The question was which of 9 films with (100) faces had an ionisation energy of 5.5 eV, within 0.1 eV. It was answered by PBE calculations in VASP, one candidate after another.

For each candidate, the band gap from earlier calculations is given here.

| candidate | crystal structure | film | band gap (eV) |
|---|---|---|---|
| NaAuO2(100) | C2/m | 11.9 Å | 0.895 |
| VAlO4(100) | I-4m2 | 3.7 Å | 2.764 |
| Ga2SeS2(100) | Imm2 | 5.6 Å | 1.708 |
| AlGa2P3(100) | Imm2 | 11.7 Å | 1.247 |
| MgF2(100) | rutile | 4.7 Å | 6.364 |
| Mg5Te2S3(100) | I-4m2 | 4.3 Å | 1.810 |
| Nb2O5(100) | C2/m | 6.5 Å | 1.950 |
| Rb2SnO2(100) | P2_12_12_1 | 8.8 Å | 1.745 |
| Pb5Se2S3(100) | Imm2 | 8.6 Å | 1.331 |

Among films with (100) faces, a larger band gap mostly went with a higher ionisation energy in earlier results, and the search made use of this. Nb2O5(100) was taken as the first candidate. Its ionisation energy was 5.8 eV. This was too high, so a crystal with a smaller band gap came next: Ga2SeS2(100), with a band gap of 1.708 eV. It gave 5.9 eV. The result for Ga2SeS2(100) moved away from the target, against the rule of thumb, so the band gap was not all that mattered. The search continued. To bring the value down, a smaller band gap was needed. AlGa2P3(100), with a band gap of 1.247 eV, came next and gave 5.5 eV. This crystal met the target of 5.5 eV and was therefore the one sought.